Search among 13 crystals of space group Cm that contain nitrogen for an estimated Vickers hardness of 8.8 GPa, tolerance 0.4 GPa. Each candidate run separately with PET-OMat-S in UPET. Below is the volume per atom for every candidate, taken from earlier calculations.

| candidate | volume per atom (Å³) |
|---|---|
| Al2GaIn3N6 | 13.5 |
| In4As2PN | 24.9 |
| Al2GaB3N6 | 8.5 |
| Al5InAs2N4 | 15.0 |
| In4SbPN2 | 22.9 |
| Ga2In3N5 | 14.2 |
| AlGa2In3N6 | 13.6 |
| Ga4In2AsN5 | 14.8 |
| Al3GaIn4N8 | 13.3 |
| GaIn2N3 | 14.5 |
| AlGa3In2N6 | 12.9 |
| AlGa4InN6 | 12.2 |
| Al2GaP2N | 16.9 |

For crystals of space group Cm that contain nitrogen, a larger volume per atom mostly goes with a lower estimated Vickers hardness. That is from earlier results. We use it to pick the next candidate. Run 1 is AlGa2In3N6. Its estimated Vickers hardness comes out at 11.6 GPa. Too high. Next comes Al2GaP2N, whose volume per atom is larger at 16.9 Å³. Its result is 8.8 GPa. This is the crystal we were looking for. The search ends.